Calculations with PET-MAD-S 1.6 in UPET are used to find the strain along [110] under uniaxial stress at which the mean nearest-neighbour distance of InP (zinc blende) matches 2.541 Å, with a tolerance of 0.001 Å. Runs were possible at -2.4, -1.2, 0, +1.2 and +2.4 % only, and the discussion below is confined to these settings.

The first calculation, at 0 %, gives 2.556 Å.

At −1.2 %, the calculation gives 2.548 Å. This setting was selected because the preceding value was too high and because stretching a crystal usually moves its atoms apart.

Drawing a straight line through the two most recent results, the target would be met at approximately −2.3 %. The calculation is therefore made at −2.4 %, the nearest available setting, and gives 2.541 Å.

The result agrees with the target of 2.541 Å to within the tolerance, so no further runs are required.